# Ba2HfSe2S2 (I4/mmm): which biaxial strain in the (001) plane gave the density we were after

The question was at which biaxial strain in the (001) plane the density of Ba2HfSe2S2 (I4/mmm) would reach 5.562 g/cm³, within 0.020 g/cm³, and we answered it with PBEsol calculations in VASP. Only the settings -1.2, 0, +1.2 and +2.4 % are admissible for the calculations.

The first run, at 0 %, gave 5.764 g/cm³.
At this point the value was too high. We knew that stretching a crystal usually lowers its density, so we moved to +2.4 %, which gave 5.563 g/cm³.
This result was close enough to the target of 5.562 g/cm³, and the search ended after two runs.